Al2GaInO6 (Cm): the biaxial strain in the (001) plane that gives a band gap of 1.77 eV within 0.01 eV is sought. Each run uses LDA in SIESTA. Structures were relaxed beforehand with PBE. Runs are possible only at -0.5, 0, +0.5 and +1 %.

At 0 % the result is 1.81 eV. Above target. One run does not show which way to go, so −0.5 % is tried next: 1.85 eV. The last two runs put the target at about +0.50 % on a straight line. The closest setting, +0.5 %, gives 1.77 eV. This result is close enough to 1.77 eV, and the search ends.